We want the share of Se replaced by Te at which the mean nearest-neighbour distance of Sb2Se3 (single layer) reaches 2.80 Å, within 0.01 Å, and we find it with PBE+D3 calculations in SIESTA 5.4.2. The runs are limited to 0, 33.3, 66.7, 83.3 and 100 %, and nothing in between.

We begin with 0 %, which gives 2.76 Å. Starting at an end of the range, we get a value that is too low. That leaves one direction to search in. 66.7 % comes next and gives 2.87 Å. A straight line through our last two results says about 24 %. We pick 33.3 %, the setting nearest to it, and get 2.80 Å. We hit the target at 33.3 %, with 2.80 Å, after three runs.